## Determination of the biaxial strain in the (0001) plane that yields a target maximum zone-centre phonon frequency without LO shift in H4NF (P6_3mc)

At which biaxial strain in the (0001) plane does the maximum zone-centre phonon frequency without LO shift of H4NF (P6_3mc) come to 3046.4 cm⁻¹, within 1.0 cm⁻¹? This is determined from LDA calculations carried out in the unnamed plane-wave code. The set of settings at which runs are possible is limited to -1, -0.5, 0, +0.5 and +1 %.

The initial run is made at +0.5 % and yields 3052.5 cm⁻¹. The first result lies above the target, but the direction in which to proceed cannot be inferred from one run. At -0.5 %, the value is 3062.5 cm⁻¹.

A straight line through the last two runs reaches the target at about +1.11 %. The nearest available setting, +1 %, gives 3047.0 cm⁻¹. This value meets the target of 3046.4 cm⁻¹ within the tolerance, and no further run is needed.